On the strain along [010] under uniaxial stress required for a given mean nearest-neighbour distance of Ta3WMo2 (Amm2)

Calculations with PBEsol, performed in the unnamed plane-wave code, are used to determine the strain along [010] under uniaxial stress at which Ta3WMo2 (Amm2) attains a mean nearest-neighbour distance of 2.739 Å, to within 0.001 Å. The set of settings at which calculations were possible is limited to -2.25, -1.5, -0.75 and 0 %.

The starting point is 0 %, for which the calculation returns 2.714 Å. A value that is too low at an extreme setting leaves only one direction open. Accordingly, -0.75 % was examined next, and it gave 2.722 Å. Drawing a straight line through the two most recent results suggests about -2.34 %. The run is therefore made at -2.25 %, the nearest available setting, and yields 2.739 Å. This lies within the tolerance around the target of 2.739 Å, and the search ends after three runs.